The study seeks the biaxial strain in the (0001) plane at which TiAl3O6 (R3) has a mean nearest-neighbour distance of 1.9016 Å, within 0.0010 Å. We run rev-vdW-DF2 in VASP to find it. Runs are available at 0, +0.75, +1.5 and +2.25 % and at no other setting.

At 0 %, the first calculation yields 1.8852 Å.

It is known that stretching a crystal usually moves its atoms apart. As the present result is too low, the search continues with +0.75 % and finds 1.8930 Å.

A straight line through the last two runs reaches the target at about +1.58 %. The nearest available setting, +1.5 %, gives 1.9010 Å.

The value is close enough to the target, so the search concludes after three runs.